Selecting the biaxial strain in the (001) plane for a given band gap in Al4SbAs2P (Pmm2)

The aim is to determine the biaxial strain in the (001) plane at which the band gap of Al4SbAs2P (Pmm2) reaches 0.668 eV to within 0.008 eV. The question is addressed through calculations with PBEsol in FLEUR. Runs were possible at 0, +1, +2 and +3 % only, and the discussion below is confined to these settings.

At +1 %, the initial calculation yields a value of 0.644 eV. This value is below the target, and a single run does not reveal in which direction the setting should change. A second calculation is therefore made at 0 %, giving 0.606 eV.

The straight line defined by the last two results crosses the target at roughly +1.6 %. The run at +2 %, the nearest setting, gives 0.683 eV. The search ends without a setting that meets the tolerance. The settings +1 % and +2 % are adjacent, and their results enclose the target of 0.668 eV, but both lie outside the permitted deviation. The closest result is that of +2 %, namely 0.683 eV. Interpolating linearly between the two gives an estimate of about +1.6 %.